We determine the biaxial strain in the (001) plane at which the minimum direct gap of HfTiPb2O6 (I4/m) reaches 2.24 eV, within 0.01 eV, using PW91 calculations in SIESTA. The crystal structures had been relaxed with PBE before these calculations. Calculations are available only at -2.25, -1.5, -0.75 and 0 %.

The calculation at 0 %, the starting point, gives 2.40 eV.

At the extreme setting the first result was too high, which leaves settings on one side only. The next run, at -0.75 %, gave 2.36 eV.

The last step went the right way, yet not far enough. A further run at -1.5 % gives 2.31 eV.

Drawing a straight line through the last two results gives about -2.55 % for the target. At -2.25 %, the nearest setting available, the result is 2.24 eV.

The target of 2.24 eV is thus met within the tolerance, and the search stops here.